Using GPAW 26.7.0 at the GLLB-SC level, I search for the pressure that brings the band gap of AlGa3O6 (Cm) to 5.07 eV, with a tolerance of 0.02 eV. For the crystal structures, I relied on a prior relaxation performed with PBE. The settings available to me were 0, 2, 4 and 8 GPa, and I have no results in between.

At 0 GPa, the first calculation yields 4.85 eV. My first result, obtained at one limit of the settings, was below the target. With only one direction left to explore, I ran 4 GPa next and obtained 5.08 eV. This matches the target of 5.07 eV within the tolerance, so I stopped the search after two runs.